Aim of these runs: find the pressure at which the volume per atom of Hg2BiBr (R-3m) comes to 27.7 Å³ within 0.2 Å³. Method: PBE, program: the unnamed code. My calculations are restricted to 0, 2, 4 and 6 GPa, so the answer has to come from those runs.

The first setting I try is 0 GPa. Result: 31.3 Å³. Pressure lowers the volume per atom. With the current value too high, that points me to 2 GPa, and the run there gives 29.4 Å³. A straight line through the last two runs reaches the target at about 3.8 GPa. The nearest available setting is 4 GPa, which gives 28.1 Å³. The step went the right way but fell short. At 6 GPa, further on, I get 27.0 Å³. Between 4 GPa and 6 GPa there is no further setting to try. Their results bracket 27.7 Å³, but neither falls within the tolerance. I note 4 GPa as the closest, with 28.1 Å³, and a linear estimate of about 4.7 GPa for where 27.7 Å³ would be reached.